Our task is to find, among 12 crystals of two elements, a crystal with a volume per atom of 26.9 Å³, within 0.9 Å³. Each candidate is calculated in turn with PBE, using the unnamed plane-wave code. The table below lists the mean atomic mass of every candidate, which is known in advance.

```
candidate	structure	mean atomic mass (u)
MgH	CsCl type	12.7
CsRb2	cubic Laves	101.3
AuSi3	Cu3Au type	70.3
Cd4Se	P4/mmm	105.7
AlC	I4/mmm	19.5
H3C2	R-3m	5.4
OsC3	P6/mmm	56.6
TeS2	R3m	63.9
ZrH4	Pm-3m	19.1
LiH5	P-6m2	2.0
Al6W	P6_3/m	49.4
LaOs3	Cu3Au type	177.4
```

Since earlier results for crystals of two elements mostly pair a higher mean atomic mass with a larger volume per atom, we can use the mean atomic mass to steer the search among these candidates.

The search opens with LiH5, whose calculated volume per atom is 5.0 Å³. Since the value is too low, the search turns to a higher mean atomic mass, choosing OsC3 (56.6 u). It gives 8.0 Å³. As the last result is too low, we pick CsRb2, whose mean atomic mass of 101.3 u is higher, and find 102.1 Å³. By a linear estimate from the last two results, the target should lie at a mean atomic mass of about 65.6 u. The candidate left that comes nearest is TeS2, with 63.9 u, and its result is 27.4 Å³. This crystal thus meets the target of 26.9 Å³ within the tolerance, and the search is complete after four runs.